# Screening crystals that contain lithium for a given minimum direct gap

Among 12 crystals that contain lithium, one with a minimum direct gap of 4.27 eV, within 0.09 eV, is sought. Candidates are calculated one at a time with WC in FLEUR. Before these calculations, all structures had been relaxed with PBE.

Already available for each candidate is its mean atomic mass, as follows.

| candidate | structure | mean atomic mass (u) |
|---|---|---|
| Li4AgI5 | I4/mmm | 77.01 |
| Li2Te | antifluorite | 47.16 |
| LiBiO3 | R-3c | 52.78 |
| LiBiO3 | R-3 | 52.78 |
| K2LiSb | Cmcm | 51.72 |
| LiZr2SbO6 | P4/mmm | 40.71 |
| NaLiICl | R3m | 48.07 |
| NaLi4Ag3S4 | P-43m | 41.88 |
| NaLi7O4 | P-43m | 11.30 |
| NaLiIr2O4 | P2/m | 59.80 |
| Li2TaSbO6 | R-3 | 41.26 |
| LiNbO3 | R-3c | 29.57 |

Earlier results for crystals that contain lithium link mean atomic mass and minimum direct gap: where the mean atomic mass is higher, the minimum direct gap is mostly smaller. This rule guides the search.

LiNbO3 comes first. Its minimum direct gap is 2.59 eV. Too low, so the search moves to a lower mean atomic mass. NaLi7O4, at 11.30 u, gives 4.33 eV. This crystal meets the target within the tolerance, which ends the search.